### Tuning the Fermi velocity of ZrHf (WC type) by biaxial strain in the (0001) plane

This search looks for the biaxial strain in the (0001) plane at which the Fermi velocity of ZrHf (WC type) hits 3.906 ×10⁵ m/s to within 0.010 ×10⁵ m/s, using r2SCAN as implemented in Quantum ESPRESSO. We did not relax the structures again here. They come from an earlier relaxation with PBEsol. Runs are possible only at 0, +1, +2 and +3 %.

At 0 % the result is 3.667 ×10⁵ m/s. The first run sat at one end of the available range and came out too low, so only settings on one side remain. The next run uses +2 % and gives 3.827 ×10⁵ m/s. From the last two runs, a straight line predicts the target at roughly +3.0 %. The nearest setting on offer is +3 %. It yields 3.902 ×10⁵ m/s. The result lies within the tolerance, and we stop the search at this point.